We want the pressure at which Si3Ge3PbC (R3m) has a mean nearest-neighbour distance of 2.20 Å, give or take 0.01 Å. I used GFN1-xTB in tblite to find it. I can only run it at 0, 1.5, 3 and 6 GPa.

Starting at 0 GPa, I got 2.23 Å.

The current value is too high. The relevant fact here is that pressure usually brings the atoms closer together. Following it, the next setting is 3 GPa. That run gives 2.20 Å. That is within the tolerance, so the search stops here.